In this example we search among 14 crystals of four elements. The goal is a Debye temperature of 340.49 K, within 10.00 K. We run MACE-MPA-0 calculations in MACE 0.3.16, one candidate after another.

Each candidate has a known mean atomic mass. The following table lists them.

```
candidate            mean atomic mass (u)
MnCo3Ge3Pb (R3)                     82.10
AlGaIn3N5 (Cm)                      51.12
Co2PdIrSi8 (P4/mmm)                 53.43
Co3Ni3PtW (P-4m2)                   91.47
La2Al4Ag3Pd3 (Amm2)                 85.72
LaScAl2O6 (P-3m1)                   33.38
Al7Ir3WMo (P312)                    87.11
LuYSi2O7 (C2/c)                     39.28
Ga3BP3N (Amm2)                      40.86
NbRuPb2O6 (P4/mbm)                  70.44
AlCdNi6C2 (P4/mmm)                  51.56
AlGaIn2O6 (Pm)                      42.23
SiGeSn2O8 (I-4)                     38.84
HfSiGe2O8 (P-1)                     39.99
```

Here is a useful pattern from earlier results. Among crystals of four elements, the Debye temperature is mostly lower when the mean atomic mass is higher. This guides the search.

1. The first candidate is MnCo3Ge3Pb. Its Debye temperature comes out as 270.88 K.
2. The target is higher than this. We move to a crystal with a lower mean atomic mass. That is NbRuPb2O6, at 70.44 u. The result is 338.85 K.

This crystal fits. The search is over.